**Searching crystals that contain oxygen for a given refractive index**

The runs below search 12 crystals that contain oxygen for one whose refractive index is 2.46, allowing 0.02 either way. Each run covers one candidate and uses AM05 in VASP.

The table below lists the minimum direct gap of each candidate, taken from earlier calculations.

```
candidate         structure  minimum direct gap (eV)
Be4S3O                P-43m                    2.398
Sr2SiO4              I4/mmm                    4.636
Be4Se3O               P-43m                    1.620
TiSiO4                F-43m                    4.272
Ca2SiO4              I4/mmm                    5.120
HfGeO4                I-4m2                    3.323
MgTiO3                 P4mm                    3.161
BeO                P4_2/mnm                    7.194
LaGaO3                 R-3c                    3.856
SiO2                   Pa-3                    4.451
Li2O           antifluorite                    5.319
SrSiO3     cubic perovskite                    3.627
```

Among crystals that contain oxygen, earlier results suggest that the refractive index mostly falls as the minimum direct gap rises. The search uses this to choose the next candidate.

The search begins with MgTiO3, which gives 2.02. Too low, so the next choice is Be4Se3O, whose minimum direct gap is smaller (1.620 eV). The result is 2.47. The search stops here, since this crystal is the one that was looked for.